Which of 13 crystals of space group Cm has a longitudinal speed of sound of 4.5 km/s, within 0.2 km/s? To find out, I calculated the longitudinal speed of sound with SevenNet-0 in SevenNet for one candidate after another. Each candidate's mean nearest-neighbour distance is known from earlier calculations and is given in the following table.

<table>
<tr><th>candidate</th><th>mean nearest-neighbour distance (Å)</th></tr>
<tr><td>In3SbAsP</td><td>2.652</td></tr>
<tr><td>Mg3CdO4</td><td>2.018</td></tr>
<tr><td>Ti4SN4O</td><td>1.927</td></tr>
<tr><td>Al4BSb3As2</td><td>2.388</td></tr>
<tr><td>Zn5Te3Se2</td><td>2.567</td></tr>
<tr><td>AlGa7SbP7</td><td>2.388</td></tr>
<tr><td>Al2Ga2SiO8</td><td>1.810</td></tr>
<tr><td>Al2In3BAs6</td><td>2.400</td></tr>
<tr><td>Al4GaB3As8</td><td>2.249</td></tr>
<tr><td>YScIn2N4</td><td>2.310</td></tr>
<tr><td>Si2Ge2Sn</td><td>2.448</td></tr>
<tr><td>TiSiN2O</td><td>1.733</td></tr>
<tr><td>In6SbAs4P</td><td>2.652</td></tr>
</table>

Among crystals of space group Cm, the earlier calculations mostly pair a larger mean nearest-neighbour distance with a lower longitudinal speed of sound. I applied this rule only to crystals of space group Cm when choosing the next candidate.

1. The search began with Al2In3BAs6, which gave a longitudinal speed of sound of 4.2 km/s.
2. That is too low, so I moved to a crystal with a smaller mean nearest-neighbour distance: YScIn2N4, at 2.310 Å. It gave 6.2 km/s.
3. The value lies above the target, so I went on to Al4BSb3As2, whose mean nearest-neighbour distance is larger (2.388 Å). It gave 4.6 km/s.

Since this result is within the tolerance, I stopped here. This is the crystal the search was for.